## Finding the biaxial strain in the (0001) plane that gives NaScO2 (R-3m) a chosen mean nearest-neighbour distance

Runs with PBE in GPAW are used to find the biaxial strain in the (0001) plane that brings the mean nearest-neighbour distance of NaScO2 (R-3m) to 2.2111 Å, within 0.0030 Å. Calculations are available only at -1.5, 0, +1.5 and +3 %.

At 0 %, the first run gives 2.2206 Å. So far the result is too high, and stretching a crystal usually moves its atoms apart. The search therefore continues with -1.5 %, giving 2.2042 Å. The neighbouring settings -1.5 % and 0 % bracket the target of 2.2111 Å, but neither result lies within the tolerance. The closest is -1.5 %, with 2.2042 Å. A straight line between the two results reaches the target at about -0.9 %.